Calculations with PBEsol, run in Quantum ESPRESSO, were used to find the strain along [001] under uniaxial stress that brings the transverse strain of MgO (P4_2/mnm) to -0.454 %, allowing a deviation of 0.090 %. For this question the available runs cover -2, -1, +1 and +2 % only.

The first run, at -2 %, gives 0.854 %. The value so far is too high, and since a crystal that is stretched in one direction usually shrinks across it, the next setting to try is -1 %, which gives 0.436 %.

Taking a straight line through the previous two runs, the target falls at about +1.1 %, and the closest setting that can be used, +1 %, produces -0.451 %. With this the result falls inside the tolerance, so no further runs are needed.